Among 13 zinc vacancies, we look for a defect formation energy of 5.43 eV, within 0.10 eV. Calculations with r2SCAN in the unnamed plane-wave code test the candidates one after another. Each candidate has a known outward shift of the neighbours. These values come from earlier calculations and are listed below.

| candidate | crystal structure | defect | mean outward shift of neighbours (Å) |
|---|---|---|---|
| ZnS | zinc blende | Zn vacancy, cell of 31 atoms | 0.0 |
| Zn2SeS | R3m | Zn vacancy (next to 1 S and 3 Se), cell of 27 atoms | -0.1 |
| MgZn2O3 | P6_3mc | Zn vacancy (site 1 of 2), cell of 47 atoms | 0.2 |
| MgZnSiO4 | Imma | Zn vacancy, cell of 27 atoms | 0.1 |
| MgZnSn2O6 | R3 | Zn vacancy, cell of 39 atoms | 0.2 |
| Mg2Zn5O7 | R3m | Zn vacancy (site 3 of 5), cell of 41 atoms | 0.2 |
| MgZn3O4 | P3m1 | Zn vacancy (site 1 of 3), cell of 31 atoms | 0.2 |
| MgZn3F8 | Immm | Zn vacancy (site 1 of 2), cell of 35 atoms | 0.1 |
| Mg4Zn3O7 | C2/m | Zn vacancy (site 2 of 2), cell of 55 atoms | 0.1 |
| Zn3TeSeS | P3m1 | Zn vacancy (next to 1 S and 3 Se), cell of 35 atoms | 0.0 |
| Zn5Cd2Se2S5 | R3m | Zn vacancy (site 1 of 5), cell of 41 atoms | 0.0 |
| Zn5TeSe3S | Imm2 | Zn vacancy (site 2 of 5), cell of 29 atoms | -0.2 |
| Zn3TeO6 | R3 | Zn vacancy (site 1 of 3), cell of 39 atoms | 0.1 |

Earlier results for zinc vacancies show a trend. Those with a larger outward shift of the neighbours mostly have a higher defect formation energy. This guides the choice.

The first candidate is the Zn vacancy in Zn2SeS. Its defect formation energy comes out at 3.84 eV. Below target, so the search turns to a larger outward shift of the neighbours. The Zn vacancy in ZnS has 0.0 Å and gives 4.62 eV. That is too low. So a crystal with a larger outward shift of the neighbours comes next: the Zn vacancy in MgZnSiO4, whose outward shift of the neighbours is 0.1 Å. It gives 5.36 eV. This is within the tolerance. It is the crystal we were looking for.